**Finding the biaxial strain in the (001) plane that gives TaWC (C2/m) a wanted density**

We want the density of TaWC (C2/m) to come to 16.241 g/cm³, within 0.040 g/cm³, by changing the biaxial strain in the (001) plane. Calculations with PBE in GPAW show when it does. The choice is limited to -3.6, -2.4, -1.2 and 0 %, the only settings at which runs can be made.

We start at -3.6 % and get 16.488 g/cm³. So far the result is too high. We know that stretching a crystal usually lowers its density, so we move to -2.4 % and get 16.242 g/cm³. So the answer is -2.4 %, where the result is 16.242 g/cm³. That took two runs.